This example searches 11 crystals that contain hafnium for a band gap of 2.79 eV, within 0.10 eV. Using VASP 6.6.1 with r2SCAN, we calculate the candidates one by one. Before these calculations, the structures had been relaxed with another method, PBEsol. The following table lists the candidates together with their mean atomic mass, which is already known.

```
candidate     structure  mean atomic mass (u)
Ca4ZrHf3Te12        P-1                115.91
CaHfTiPbO6           Pm                 56.96
Zr2HfSiO8          R-3m                 43.08
Hf2GeSnO8          P2/m                 56.36
ZrHf3Si2Ge2        Pmm2                103.52
HfTi3Si4           Pmmm                 54.30
ZrHfMo4O16         C2/m                 41.34
Zr3HfO8          P4/mmm                 48.35
Hf5GeN8           F-43m                 76.94
Hf3Co4Ni2Si6       Fmmm                 70.47
HfTaSi             Pnma                129.17
```

Since earlier results for crystals that contain hafnium show that a higher mean atomic mass mostly goes with a smaller band gap, we can use the mean atomic mass to guide the choice.

The search starts with HfTi3Si4, which gives 0.00 eV.

As the value falls short of the target, a crystal with a lower mean atomic mass is chosen next. This is ZrHfMo4O16, at 41.34 u, and the result is 3.23 eV.

A straight line through the last two results puts the target at a mean atomic mass of about 43.11 u. Of the remaining candidates, Zr2HfSiO8 comes nearest, with 43.08 u, and gives 2.80 eV.

With this result the search ends: this crystal is the one that was looked for.